### Screening films with (10-10) faces for a given ionisation energy

This section identifies which of 13 films with (10-10) faces reaches an ionisation energy of 7.120 eV to within 0.100 eV. Each candidate is calculated in turn with LAK in VASP. The calculations start from structures previously relaxed with PBE.

Earlier calculations give the band gap for every candidate, as listed in the following table.

| candidate | crystal structure | film | band gap (eV) |
|---|---|---|---|
| LiMgP(10-10) | P-62m | 5.7 Å | 0.7 |
| SiC(10-10) | P6_3mc | 10.7 Å, H-capped | 3.4 |
| MgTe(10-10) | – | 12 Å, Te at the surface | 3.1 |
| Pb6SeS5(10-10) | P-3m1 | 7.4 Å | 1.3 |
| Mg3Te2S(10-10) | – | 12 Å, S at the surface | 3.1 |
| InSb(10-10) | wurtzite | 12.1 Å | 0.8 |
| GaN(10-10) | wurtzite | 11.2 Å | 2.0 |
| AlP(10-10) | wurtzite | 16.8 Å | 2.5 |
| LuF3(10-10) | P-3m1 | 13.4 Å | 7.4 |
| AlN(10-10) | wurtzite | 5.4 Å | 3.0 |
| Na2LiF3(10-10) | P-3m1 | 11.0 Å | 5.9 |
| ZnS(10-10) | wurtzite | 6.7 Å | 3.1 |
| Mg3Te2Se(10-10) | – | 12 Å, Se at the surface | 3.1 |

The choice of candidates follows a trend from earlier results for films with (10-10) faces: a larger band gap mostly comes with a higher ionisation energy. We start with GaN(10-10), which gives 5.948 eV. Since the result falls short of the target, the next candidate has a larger band gap. This is SiC(10-10) (3.4 eV), which gives 5.263 eV. Against the rule of thumb, SiC(10-10) leads away from the target, indicating that the band gap alone does not decide the result. We continue the search. To raise the result, we select Na2LiF3(10-10), with a larger band gap of 5.9 eV. Its value is 7.151 eV. It is the crystal that was looked for, and the search ends here.